Our task is to locate the share of In replaced by Al that brings the band gap of In2O3 (C2/m) to 2.94 eV, within 0.20 eV, by means of PBE calculations in VASP 6.6.1. Only the settings 0, 25, 50, 75 and 100 % may be used for runs. Intermediate values are not accessible.

The first run, at 100 %, gives 4.46 eV. The first run was made at the extreme setting, and the value obtained is too high. Only settings on one side remain, so 50 % is taken next. It gives 2.32 eV. From a linear estimate based on the last two runs, the target should be reached at about 64 %. The run at 75 %, the nearest possible setting, gives 3.06 eV. The result therefore meets the target within the tolerance. In total, three runs were needed.